Calculations with GLLB-SC in GPAW 26.7.0 serve to find the biaxial strain in the (0001) plane at which the minimum direct gap of Zn2TeS (P3m1) equals 0.797 eV within 0.007 eV. Structural relaxation had been carried out separately, with PBEsol. Runs could be performed at -3, -2, -1 and 0 % and at no other settings.

Starting at −1 %, the result is 0.778 eV.

Since the value is too low and one run leaves the direction open, the next run is at −2 %, giving 0.733 eV.

Since the last step went the wrong way, the search turns to 0 %, which gives 0.811 eV.

The search ends without a match. The settings −1 % and 0 % are neighbours whose results bracket the target of 0.797 eV, though both miss the tolerance. The closest result is that of 0 %, at 0.811 eV, and a linear estimate puts the target at about −0.4 %.